We want the strain along [001] under uniaxial stress at which the volume per atom of TiO2 (C2/m) reaches 12.346 Å³, within 0.010 Å³, and we find it with PBE calculations in VASP 6.6.1. The runs are limited to 0, +1.2, +2.4 and +3.6 %, and nothing in between.

The first run, at 0 %, gives 12.198 Å³. Right now we are too low. Here the physics helps: stretching a crystal usually gives it more volume. That points us to +1.2 %, which gives 12.255 Å³. We take a linear estimate through the last two runs: about +3.1 %. The nearest available setting, +3.6 %, gives 12.375 Å³. Since +1.2 % and +3.6 % bracket the target, we go to +2.4 %, between the two, and get 12.314 Å³. Here the search runs out of settings. 12.346 Å³ sits between what +2.4 % and +3.6 % give, and those two are neighbours, but each falls outside the tolerance. The best we have is +3.6 % at 12.375 Å³. A straight line between their results crosses 12.346 Å³ near +3.0 %.